# A target mean nearest-neighbour distance among crystals of space group R3m

Among 14 crystals of space group R3m, we look for one with a mean nearest-neighbour distance of 2.78 Å, to within 0.03 Å. Each candidate is calculated in turn with PBE+D3(BJ), using VASP 6.6.1.

We already know the mean atomic mass of all candidates, as follows.

\begin{tabular}{lr}
\hline
candidate & mean atomic mass (u) \\
\hline
BiSbTe2S & 123.60 \\
CdHgS2 & 94.28 \\
WMoS4 & 68.01 \\
CdGe2SnTe2 & 105.26 \\
InBi3Se3S3 & 107.49 \\
Ga3InSb4 & 101.38 \\
AgBiAsCl & 106.81 \\
In2BrN & 80.89 \\
ZnSiS3 & 37.93 \\
AlInSbN & 69.39 \\
NbSbI & 113.86 \\
In2BiSbTe6 & 132.60 \\
ScGeSbSe4 & 79.32 \\
Al2SeS & 41.25 \\
\hline
\end{tabular}

For crystals of space group R3m, earlier results suggest that where the mean atomic mass is higher, the mean nearest-neighbour distance is mostly larger as well. That points us toward the next candidate. The first candidate is In2BrN, and its mean nearest-neighbour distance comes out as 2.54 Å. Since the value is too low, we pick a candidate with a higher mean atomic mass. That is InBi3Se3S3, at 107.49 u, which yields 2.79 Å. The search is complete after two runs, since this crystal meets the requirement.